Our task is to locate the pressure that brings the lattice parameter c of SrMnBi2 (I4/mmm) to 21.1803 Å, within 0.0800 Å, by means of N12 calculations in VASP. Calculations are available only at the following settings: 0, 1.5, 3 and 6 GPa.

The calculation at 6 GPa, our starting point, gives 20.0142 Å.

We know from physics that pressure usually shortens the lattice parameters. With the present value too low, the appropriate next setting is 3 GPa, and the calculation there gives 20.6107 Å.

From a linear estimate based on the last two runs, the target should be reached at about 0.1 GPa. The run at 0 GPa, the nearest possible setting, gives 21.3518 Å.

Since the target is bracketed by the runs at 0 GPa and 3 GPa, the next run is at 1.5 GPa, between the two. It gives 20.9575 Å.

We conclude that the target of 21.1803 Å cannot be met with the available settings. It falls between the results for 0 GPa and 1.5 GPa, neighbours in the list, and both miss the tolerance. The closest result, 21.3518 Å, belongs to 0 GPa. A linear fit between the two points reaches the target at about 0.7 GPa.